Among 12 crystals of space group C2, is there one whose density comes to 3.740 g/cm³, within 0.100 g/cm³? The density of each candidate is worked out in turn, using MACE-MPA-0 in MACE 0.3.16. The candidates and their known values of mean atomic mass are these:

```
candidate       mean atomic mass (u)
Ga2Ag2SeS3                      66.3
TaNb7C4N4                       58.5
GeC2O6                          21.4
Al2Ga2In2SbAs5                  76.6
LuScGe2O7                       43.4
Al2B3As5                        46.1
Si3CO8                          18.7
Nb2S5                           49.4
ZnSi2SnO7                       32.0
Na4TiSnO6                       29.5
AuB3O6                          32.5
TaNbAg2O6                       58.6
```

Among crystals of space group C2, a higher mean atomic mass has usually gone hand in hand with a higher density. That pattern steers the search.

1. The search opens with ZnSi2SnO7, and the result is 4.535 g/cm³.
2. To bring the value down, the next choice has a lower mean atomic mass: Si3CO8, at 18.7 u, giving 2.516 g/cm³.
3. A straight line through the last two points suggests a mean atomic mass near 26.8 u. Of those left, Na4TiSnO6 (29.5 u) comes closest, and yields 4.071 g/cm³.
4. That is too high, so the next candidate should have a lower mean atomic mass: GeC2O6, with 21.4 u. It gives 3.698 g/cm³.

That settles it: this is the crystal that meets the target of 3.740 g/cm³.